## Screening crystals with the half-Heusler structure that contain bismuth for a chosen linear thermal expansion coefficient at 300 K

Target: a linear thermal expansion coefficient at 300 K of 16.1 ×10⁻⁶/K, with a tolerance of 0.2 ×10⁻⁶/K, from a pool of 8 crystals with the half-Heusler structure that contain bismuth. We calculate candidates one by one with PBEsol in VASP.

Here is the Debye temperature of each candidate, as found in earlier calculations.

\begin{tabular}{lr}
\hline
candidate & elastic Debye temperature (K) \\
\hline
MgPdBi & 215.8 \\
LiCdBi & 179.0 \\
ZrCoBi & 321.0 \\
YNiBi & 292.1 \\
YPtBi & 231.6 \\
CaAuBi & 195.3 \\
ScNiBi & 319.2 \\
YPdBi & 244.2 \\
\hline
\end{tabular}

The choice follows a trend seen for crystals with the half-Heusler structure that contain bismuth. Earlier results show that a higher Debye temperature mostly comes with a smaller linear thermal expansion coefficient at 300 K. First up is YNiBi, which gives 11.4 ×10⁻⁶/K. Below the target, so a lower Debye temperature is next: CaAuBi with 195.3 K. Result: 15.7 ×10⁻⁶/K. A linear estimate through the last two points suggests a Debye temperature near 186.3 K. LiCdBi, with 179.0 K, is the nearest candidate left, and it gives 16.1 ×10⁻⁶/K. That is close enough to 16.1 ×10⁻⁶/K. This crystal is the answer, and the search took three runs.